Identification of a crystal with a given Young's modulus among crystals that contain ruthenium

This entry searches 13 crystals that contain ruthenium for a Young's modulus of 262.9 GPa, allowing a deviation of 7.0 GPa. Each candidate is calculated separately with PET-OMAD-S in UPET.

The table below gives, for each candidate, the volume per atom obtained in earlier calculations.

| candidate | structure | volume per atom (Å³) |
|---|---|---|
| CaRu2Ge2 | I4/mmm | 17.68 |
| Co2RuSi3 | P4/mmm | 11.06 |
| LuRu | CsCl type | 17.76 |
| RuWMo2 | Heusler | 15.04 |
| Ti2TaRu3 | Cmmm | 14.61 |
| CuRu3 | Pmm2 | 12.95 |
| SrCaRu4P4 | Cmmm | 16.70 |
| Al4RuOs3 | Im-3m | 13.34 |
| LaYRu4Si4 | Cmmm | 16.76 |
| Ti2Ru3MoSi3 | Amm2 | 13.93 |
| GaRu2P | P2_1 | 13.48 |
| AlRu2W | Heusler | 13.96 |
| TaAlRu2 | P4/mmm | 14.34 |

The selection is guided by a trend found earlier for crystals that contain ruthenium: those with a larger volume per atom tend to have a lower Young's modulus.

The search begins with TaAlRu2. Its Young's modulus is calculated to be 319.9 GPa. Being too high, this result points to a crystal with a larger volume per atom. The choice falls on SrCaRu4P4 (16.70 Å³), which yields 152.8 GPa. A straight line through the preceding two results points to a volume per atom of about 15.15 Å³. The candidate nearest this value is RuWMo2 (15.04 Å³), for which 220.5 GPa is obtained. This is too low, so a crystal with a smaller volume per atom is taken next: Ti2TaRu3, whose volume per atom is 14.61 Å³. It gives 241.2 GPa. The search ends without a match. From the results so far and the rule that guided the search, the wanted crystal should have a volume per atom between 14.34 Å³ and 14.61 Å³. None of the untried candidates falls in that range. The closest result was that of Ti2TaRu3, at 241.2 GPa.